Finding the pressure that gives AlGa6InSb8 (F-43m) a chosen density

Our target is a density of 5.17 g/cm³ for AlGa6InSb8 (F-43m), within 0.01 g/cm³. We vary the pressure and calculate each setting with PBE in VASP. We treat the settings as a discrete list: 0, 0.5, 1, 1.5 and 2 GPa. A run at any value outside this list is not possible.

At 0.5 GPa, our first run yields 5.22 g/cm³. So far the result is too high. We know that pressure raises the density. This points us to 0 GPa, and the run there gives 5.16 g/cm³. With this value inside the tolerance, the search is complete after two runs. If we interpolate between the runs, exactly 5.17 g/cm³ lies at about 0.083 GPa.